One candidate at a time, the electron affinity is calculated with PBEsol+D3(BJ) in GPAW until one of 8 films that contain aluminium gives 3.604 eV within 0.070 eV. The crystal structures were relaxed beforehand with r2SCAN.

Band gap of each candidate, from earlier calculations:

| candidate | crystal structure | film | band gap (eV) |
|---|---|---|---|
| Al2O3(001) | C2/m | 10.9 Å | 2.9 |
| AlN(10-10) | P6_3/mmc | 17.2 Å | 1.9 |
| AlIn2P3(010) | Cc | 10.5 Å | 1.4 |
| AlGaInAs3(10-10) | P6_3mc | 10.6 Å | 0.8 |
| AlBN2(11-20) | P3m1 | 8.6 Å | 2.8 |
| AlInSbP(11-20) | R3m | 6.4 Å | 0.4 |
| Al2SbAs(11-20) | R3m | 10.5 Å | 0.5 |
| AlGaInN3(100) | P2_1 | 9.8 Å | 1.3 |

The choice of candidate relies on earlier results for films that contain aluminium, in which a larger band gap mostly came with a smaller electron affinity.

First run on AlBN2(11-20): 2.399 eV. A smaller band gap should raise the result. Candidate AlIn2P3(010) (1.4 eV) gives 3.905 eV. A linear estimate through the last two points gives a band gap of about 1.7 eV. Candidate AlN(10-10) (1.9 eV) is nearest and gives 2.711 eV. Search ended without a match after three runs. From the results so far and the search rule, the wanted crystal should have a band gap between 1.4 eV and 1.9 eV, but no untried candidate falls in that range. Closest result: AlIn2P3(010), at 3.905 eV.